Which of 9 crystals that contain bromine has a density of states near the Fermi level of 0.33 states/eV per atom, within 0.02 states/eV per atom? The density of states near the Fermi level is calculated with WC in FLEUR, one candidate at a time. Before these calculations, the structures had been relaxed with PBEsol. The mean atomic mass of the candidates, known in advance, is listed below.

| candidate | mean atomic mass (u) |
|---|---|
| Cs2HfTiBr6 (P-3m1) | 97.2 |
| NiAgPBr (R3m) | 69.4 |
| In2Ni3PBr (R3m) | 73.8 |
| Au5Br2Cl3 (Immm) | 125.1 |
| K2OsBr6 (Fm-3m) | 83.1 |
| Fe2SbBr (R-3m) | 78.3 |
| Cs2InAuBr6 (P4/mmm) | 105.7 |
| Na2OsBr6 (Fm-3m) | 79.5 |
| Cs2HfVBr6 (P-3m1) | 97.5 |

The search is guided by a trend seen in earlier results for crystals that contain bromine: where the mean atomic mass is higher, the density of states near the Fermi level is mostly lower.

For the first candidate, K2OsBr6, the density of states near the Fermi level comes out as 0.52 states/eV per atom. Too high, so the search moves to a higher mean atomic mass. The choice is Cs2HfTiBr6, with 97.2 u, which gives 0.33 states/eV per atom. This crystal meets the target of 0.33 states/eV per atom within the tolerance and is the one that was looked for.